# Search over thickness of a film with (110) faces for a chosen minimum direct gap in ZnCdTe2 (I-42d)

The question is which thickness of a film with (110) faces gives ZnCdTe2 (I-42d) a minimum direct gap of 1.67 eV, within 0.02 eV. It is answered by calculations with PBEsol, carried out in GPAW. Calculations are available only at the following settings: 4.4, 6.7, 8.9 and 11.1 Å.

The first setting tried is 4.4 Å, and the value there is 2.18 eV.

The first run was made at a setting at one end of the range, and its value was too high, so only settings on one side remain. The next run therefore uses 6.7 Å, which gives 1.68 eV. The result agrees with the target of 1.67 eV within the tolerance, so the search stops here.